# Search over biaxial strain in the (001) plane for a set volume per atom in Os2Bi2O7 (Fd-3m)

Target: a volume per atom of 13.15 Å³ for Os2Bi2O7 (Fd-3m), within 0.01 Å³. The setting varied is biaxial strain in the (001) plane, and each run uses SevenNet-l3i5 in SevenNet 0.13.0. Only the following settings can be calculated: -0.75, 0, +0.75 and +1.5 %.

Starting at 0 % gives 12.98 Å³.
Because stretching a crystal usually gives it more volume, a value that is too low points towards +0.75 %. That setting yields 13.07 Å³.
By a linear estimate the target lies at about +1.42 %. The nearest setting is +1.5 %, and it returns 13.15 Å³.
The result is close enough to the target, and no further runs are needed.